Problem: which of 12 films that contain tellurium has an electron affinity of 3.742 eV within 0.050 eV? The electron affinity is calculated one candidate at a time with HSE06@PBE in GPAW 26.7.0. All calculations use structures previously relaxed with PBE. Values of band gap for the candidates, from earlier calculations:

| candidate | crystal structure | film | band gap (eV) |
|---|---|---|---|
| SnPbTe2(110) | P4/mmm | 16.2 Å | 0.69 |
| SnPbTeSe(11-20) | R3m | 4.5 Å | 1.58 |
| Ge2SnTeSe2(11-20) | P3m1 | 8.3 Å | 1.17 |
| Cd2TeSe(11-20) | P3m1 | 9.1 Å | 2.10 |
| SrTe2(001) | Pa-3 | 15.9 Å | 2.32 |
| KNaTe(001) | Pnma | 4.7 Å | 2.50 |
| Pb3Te2Se(11-20) | P-3m1 | 9.1 Å | 1.43 |
| ZnTe(110) | – | 9 Å, Te at the surface | 2.53 |
| ZnBe3TeSe2S(010) | Cm | 11.4 Å | 2.49 |
| ZnCdTeSe(11-20) | R3m | 19.7 Å | 1.72 |
| MgTe(10-10) | wurtzite | 4.0 Å | 3.60 |
| ZnCd4Te5(100) | Imm2 | 4.6 Å | 2.69 |

Among films that contain tellurium, a larger band gap has in earlier results mostly gone with a smaller electron affinity. The choice of candidates follows this rule.

Run 1: KNaTe(001), 1.193 eV. Too low. Next: Ge2SnTeSe2(11-20), with a smaller band gap (1.17 eV). Result: 3.925 eV. A straight line through the last two results puts the target at a band gap of about 1.26 eV. Of the crystals left, Pb3Te2Se(11-20) comes nearest, with 1.43 eV, and gives 3.678 eV. No untried candidate has a band gap in the interval from 1.17 eV to 1.43 eV, which is where the results and the search rule put the wanted crystal. The search therefore stops here, after three runs. Of the crystals computed, Pb3Te2Se(11-20) came closest, with 3.678 eV.